## Screening films that contain indium by electron affinity

We screen 11 films that contain indium for an electron affinity of 2.71 eV, with a tolerance of 0.07 eV. Each calculation uses PBEsol in SIESTA and treats a single candidate. Previous calculations provide the mean nearest-neighbour distance for all candidates. The table below collects them.

| candidate | crystal structure | film | mean nearest-neighbour distance (Å) |
|---|---|---|---|
| InTlI2(010) | – | 12 Å, Tl at the surface | 3.2681 |
| GaInO3(10-10) | P6_3/mmc | 5.7 Å | 1.9710 |
| CaIn2P2(11-20) | P6_3/mmc | 8.0 Å | 2.5848 |
| GaInP2(11-20) | P3m1 | 4.0 Å | 2.3632 |
| GaInBiSb(11-20) | R3m | 4.5 Å | 2.7188 |
| In2Te3(11-20) | R-3m | 4.3 Å | 2.8074 |
| InCuSeS(11-20) | P3m1 | 8.0 Å | 2.3903 |
| GaInBiAs(11-20) | P3m1 | 8.7 Å | 2.5803 |
| InN(11-20) | wurtzite | 9.0 Å | 2.1347 |
| GaInSb2(11-20) | P3m1 | 8.9 Å | 2.7011 |
| In2O3(0001) | R-3c | 7.4 Å | 2.0867 |

In earlier results for films that contain indium, a larger mean nearest-neighbour distance usually accompanies a smaller electron affinity. Candidates are chosen with this in mind.

1. Our first candidate, In2O3(0001), yields 5.52 eV.
2. The value lies above the target, so we move to a larger mean nearest-neighbour distance. In2Te3(11-20) has 2.8074 Å and gives 4.34 eV.
3. Since the value is above the target, we try InTlI2(010), with a larger mean nearest-neighbour distance of 3.2681 Å. This gives 2.72 eV.

The search is complete after three runs, as this crystal meets the target within the tolerance.